**Band gap of AgI (zinc blende) as a function of share of Ag replaced by Na**

The search determines the share of Ag replaced by Na at which the band gap of AgI (zinc blende) reaches 1.79 eV to within 0.10 eV, using PBE calculations in GPAW. Results are available solely for 0, 25, 75 and 100 %.

Initially, at 0 %, the value is 1.34 eV.

Since the result at the extreme setting was already too low, the search continues on the one remaining side with 25 %, which gives 1.81 eV. As this lies within the tolerance, no further runs are needed. The search took two runs.